**Biaxial strain in the (100) plane as a handle on the band gap of ZrO2 (Pca2_1)**

We look for the biaxial strain in the (100) plane that gives ZrO2 (Pca2_1) a band gap of 3.845 eV, within 0.003 eV, using PBE calculations in VASP. Runs can only be set up at the following settings: -3.6, -2.4, -1.2 and 0 %.

At 0 %, the first run gives 3.851 eV.

Since the starting setting was an extreme one and its result came out too high, the search can only move in one direction. Trying -1.2 % gives 3.844 eV.

This result lies within the tolerance, and the search ends here.

Exactly 3.845 eV corresponds, by interpolation between the runs, to about -1.03 %.